### Screening films with (111) faces that contain silicon by ionisation energy

Question: which of the 8 films with (111) faces that contain silicon reaches an ionisation energy of 3.5 eV, within 0.1 eV? It is answered by calculating one candidate at a time with r2SCAN in VASP 6.6.1.

From earlier calculations, the candidates have the band gaps shown in the table.

| candidate | crystal structure | film | band gap (eV) |
|---|---|---|---|
| Ba2Si(111) | antifluorite | 18.5 Å | 0.35 |
| Si(111) | diamond | 9.4 Å, H-capped | 1.35 |
| Si3H(111) | – | 9 Å, H-capped, H at the surface | 1.34 |
| Si3Br(111) | – | 9 Å, H-capped, Br at the surface | 1.10 |
| Ca2Si(111) | antifluorite | 4.1 Å | 0.88 |
| Mg2Si(111) | antifluorite | 7.3 Å | 1.00 |
| Si3F(111) | – | 9 Å, H-capped, F at the surface | 1.10 |
| Si3Cl(111) | – | 9 Å, H-capped, Cl at the surface | 1.15 |

Since earlier results for films with (111) faces that contain silicon mostly pair a larger band gap with a higher ionisation energy, this trend directs the search.

Candidate one, Ba2Si(111), has an ionisation energy of 1.9 eV. Too low. Next is Ca2Si(111), chosen for its larger band gap of 0.88 eV, and it gives 2.8 eV. From the last two results, a linear estimate points to a band gap of about 1.29 eV. Of the remaining crystals, Si3H(111), at 1.34 eV, is nearest. It gives 5.0 eV. A straight line through the last two results puts the target at a band gap of about 1.03 eV. Of the crystals left, Mg2Si(111) comes nearest (1.00 eV) and gives 3.5 eV. Match found. The search is complete after four runs.